The aim is to find the biaxial strain in the (11-20) plane at which the volume per atom of FeTe (NiAs type) reaches 16.581 Å³, within 0.020 Å³. This is determined with PBEsol calculations in GPAW. Runs are available at -0.75, 0, +0.75 and +1.5 % and at no intermediate or further settings.

The first calculation is done at +0.75 % and gives 16.721 Å³. So far the result is too high. From physics, stretching a crystal usually gives it more volume. Accordingly, -0.75 % was run next, and it gave 16.441 Å³.

A linear estimate based on the last two runs gives 0.00 %. This is rounded to the nearest available setting, 0 %, which gives 16.582 Å³. This is within the tolerance, so the search ends after three runs.